# Determination of the pressure at which InTe (rock salt) reaches a specified change in volume per atom

This entry records the search for the pressure at which the change in volume per atom of InTe (rock salt) reaches -11.536 %, within 0.400 %. Each run is a PBEsol calculation performed in the unnamed code. Calculations are available only at the following settings: 2, 4, 6 and 8 GPa.

A first calculation at 4 GPa returns -6.635 %. The result lies above the target. To establish the direction of the trend, a second run is performed at 8 GPa, with the result -11.319 %. The deviation from the target is within the tolerance, and the search stops here.